The aim is to find, among 13 point defects in crystals that contain vanadium, a crystal whose substitution energy is 1.77 eV to within 0.10 eV. Each candidate is calculated in turn with PBE using the unnamed plane-wave code.

For each candidate, the distance to the site's neighbours is known from previous calculations and is shown below.

```
candidate   crystal structure                      defect  mean distance to neighbours (Å)
V2CoNiSi2               P-4m2  Nb-doped, cell of 24 atoms                            2.629
VAl3                   I4/mmm  In-doped, cell of 36 atoms                            2.819
VMoN2                P6_3/mmc   W-doped, cell of 32 atoms                            2.095
VSi3C4                   P3m1   B-doped, cell of 32 atoms                            1.937
Ti6TaVC4                   Cm  Hf-doped, cell of 24 atoms                            2.235
VFeB2                    Amm2  Pt-doped, cell of 28 atoms                            2.288
V3Bi3N8                    Pm  Sn-doped, cell of 28 atoms                            2.081
V2Si3C5                  P3m1  Sb-doped, cell of 40 atoms                            2.090
Na3VO4                  I-42m  Ti-doped, cell of 32 atoms                            1.827
VSiC2                    P3m1   B-doped, cell of 32 atoms                            1.766
V2ZnO6                     C2  Mo-doped, cell of 36 atoms                            1.756
HfV2              cubic Laves  Ta-doped, cell of 24 atoms                            2.696
V3Co2NiSi3               P3m1  Pd-doped, cell of 36 atoms                            2.496
```

The choice of candidates is guided by earlier results for point defects in crystals that contain vanadium, in which a larger distance to the site's neighbours has mostly gone together with a lower substitution energy. First up is Ta-doped HfV2, with a result of -0.06 eV. As the result lies below the target, the search continues with W-doped VMoN2, where the distance to the site's neighbours is smaller at 2.095 Å, and obtains 1.52 eV. Following a linear estimate based on the last two results, a distance to the site's neighbours near 2.000 Å should hit the target. Among the candidates left, B-doped VSi3C4 (1.937 Å) is nearest and gives 1.65 eV. From a straight line through the last two points, the target should lie at a distance to the site's neighbours of around 1.791 Å. B-doped VSiC2, at 1.766 Å, is the closest of those left and gives 1.77 eV. This is the crystal we were looking for, so the search stops here.